The question here is at which biaxial strain in the (0001) plane the electron mean free path at 300 K of Mg (hcp) reaches 26.8 nm, to within 0.1 nm. We answer it with r2SCAN calculations in the unnamed plane-wave code. Only the settings 0, +0.5, +1 and +1.5 % are available for runs.

Starting at +1.5 %, the result is 25.6 nm. The first run used the setting at one end of the range, and its value came out too low. That leaves only the settings on one side, so +1 % is tried next. It gives 26.0 nm.

On a straight line through the two most recent points, the target would be met at about 0.00 %. The closest available setting, 0 %, gives 26.9 nm. The result lies within the tolerance, which ends the search after three runs.